## Screening crystals of space group Imma that contain oxygen for a target lattice parameter a

The task was to identify which of 12 crystals of space group Imma that contain oxygen has a lattice parameter a of 5.4546 Å within 0.0200 Å. The lattice parameter a was computed successively for individual candidates with CHGNet 0.3.0 in the chgnet package. For all candidates, the mean atomic mass is known in advance, as listed below.

| candidate | mean atomic mass (u) |
|---|---|
| SrZrO3 | 45 |
| Y2BiSbO7 | 56 |
| SrNbO3 | 46 |
| SrTiO3 | 37 |
| CdTiO3 | 42 |
| MgTiO3 | 24 |
| NiCuO4 | 31 |
| SrHfO3 | 63 |
| TiZnO3 | 32 |
| TiMnO3 | 30 |
| SiO2 | 20 |
| ZnFeNiO4 | 35 |

Earlier results for crystals of space group Imma that contain oxygen show that those with a higher mean atomic mass mostly have a larger lattice parameter a. This trend was used to guide the choice among the candidates.

The search started with SrHfO3, whose lattice parameter a comes out as 5.8350 Å. With the value above the target, the search moved to Y2BiSbO7, a crystal with a lower mean atomic mass (56 u), which gives 7.4695 Å. The outcome for Y2BiSbO7 does not follow the rule of thumb, suggesting that the mean atomic mass accounts for only part of the variation. To lower the result, we selected a crystal with a lower mean atomic mass: SiO2, at 20 u. Its calculation yields 5.2840 Å. Linear estimation from the two most recent results points to a mean atomic mass of about 23 u. Among the remaining crystals, MgTiO3, with 24 u, is closest and gave 5.4649 Å. With 5.4649 Å, MgTiO3 meets the target of 5.4546 Å after four runs.